To find the biaxial strain in the (0001) plane at which EuPbTeSe (R3m) attains a mean nearest-neighbour distance of 3.0896 Å, within 0.0010 Å, we performed a series of PBEsol calculations with VASP. Since runs are possible only at -1.5, -0.75, 0, +0.75 and +1.5 %, the answer is restricted to these values.

Starting at 0 %, we obtain 3.0764 Å. It is known that stretching a crystal usually moves its atoms apart. As the current result was too low, this pointed to +0.75 % as the next setting, and the run there gave 3.0832 Å. Drawing a straight line through the last two points suggests that the target is reached at roughly +1.46 %. At the nearest available setting, +1.5 %, the calculation yields 3.0902 Å. The result is thus within the tolerance, and the search concluded after three runs in total.